**Identifying a crystal with a specified energy above the bulk among sheets that contain platinum**

Which of 13 sheets that contain platinum has an energy above the bulk of 0.455 J/m², to within 0.005 J/m²? To answer this, candidates are calculated one after another with PET-MAD-S 1.6+D3(BJ), using UPET.

The table below records the layer spacing of the candidates, taken from earlier calculations.

| candidate | form | layer spacing (Å) |
|---|---|---|
| Pt2SnSe4S2 | 2 layers | 5.64 |
| HfPtS4 | 3 layers | 5.69 |
| ZrPtSe2S2 | 2 layers | 5.92 |
| PdPt3S8 | 2 layers | 5.33 |
| TiPt2Se4S2 | 2 layers | 5.76 |
| Pt2SnS6 | 2 layers | 5.46 |
| PtO2 | 3 layers | 4.09 |
| Hf4PtSe2S8 | 2 layers | 5.95 |
| Tl2Pt4Bi3I3 | 2 layers | 6.09 |
| PtSnSe2S2 | 3 layers | 5.85 |
| HfPtSe2S2 | 2 layers | 5.91 |
| HfPtSe4 | 2 layers | 6.11 |
| ZrPtSn2Se8 | 2 layers | 6.12 |

Among sheets that contain platinum, earlier results indicate that a larger layer spacing mostly goes with a lower energy above the bulk. The selection of candidates is guided accordingly. The first candidate is PtSnSe2S2, whose energy above the bulk comes out as 0.352 J/m². As the value is too low, the search moved to a smaller layer spacing, taking PtO2 (4.09 Å). The outcome was 0.454 J/m². As this agrees with the target of 0.455 J/m², the crystal in question is the one sought, found after two runs.